The question is which of 15 crystals that contain silicon has a longitudinal speed of sound equal to 4.81 km/s to within 0.10 km/s. Candidates are calculated one after another with MACE-MPA-0, using MACE 0.3.16. The candidates and their volume per atom, as obtained in earlier calculations:

```
candidate    structure  volume per atom (Å³)
Si2GeSn3O12         P1                16.139
TiV2Si2C5          R3m                11.508
Mg4SiPbO8        F-43m                11.144
ScCo4Si          P-6m2                12.982
CoNi4Si10         C2/m                13.318
HfSiO4           F-43m                23.396
ZrTa3Si4        Cmc2_1                15.719
Si3SnC2         Cmc2_1                14.617
AlNi12SiGe2     I4/mmm                11.222
Zn2SiSnN4           Pc                12.265
HfSi3Ge2C2          Cm                14.933
ZrCo6Si3Ge3      P-6m2                12.761
LaSi6           P4/nbm                18.207
Si3Ge3Sn2           Pc                25.056
Mg4SiSnO8         P2/m                10.406
```

The choice is guided by earlier results for crystals that contain silicon: in these, the longitudinal speed of sound is mostly lower where the volume per atom is larger.

Run 1, ZrCo6Si3Ge3: 6.58 km/s. The value is too high. LaSi6, with its larger volume per atom of 18.207 Å³, is calculated next and yields 5.78 km/s. From a linear estimate, the target corresponds to a volume per atom near 24.810 Å³. Si3Ge3Sn2, with 25.056 Å³, is the nearest remaining choice and gives 4.86 km/s. The value lies within the tolerance around the target of 4.81 km/s, so this crystal is the one sought.